The task was to find, among 11 crystals of space group Immm that contain oxygen, one whose linear thermal expansion coefficient at 300 K was 8.64 ×10⁻⁶/K within 0.20 ×10⁻⁶/K. Candidates were calculated one at a time with PBEsol in VASP.

Each candidate's formation energy, taken from earlier calculations, is given in the table.

| candidate | formation energy (eV/atom) |
|---|---|
| HfGe3O8 | -2.1808 |
| SiSn3O8 | -1.9519 |
| Hf3GeO8 | -3.1200 |
| WGe3O8 | -1.7636 |
| Ca2CuO3 | -2.2835 |
| WSn3O8 | -1.7709 |
| Hf3SiO8 | -3.3294 |
| Hf3SnO8 | -3.1520 |
| Ge3PbO8 | -1.4847 |
| Ge3SnO8 | -1.7475 |
| W3SnO8 | -1.8204 |

Earlier results for crystals of space group Immm that contain oxygen showed that those with a higher formation energy mostly had a larger linear thermal expansion coefficient at 300 K, and this guided the choice.

For the first candidate, SiSn3O8, the linear thermal expansion coefficient at 300 K came out as 4.66 ×10⁻⁶/K.

The result was below the target, so Ge3PbO8 came next, at a higher formation energy of -1.4847 eV/atom. It gave 8.69 ×10⁻⁶/K.

That matched the target of 8.64 ×10⁻⁶/K, so the search stopped after two runs.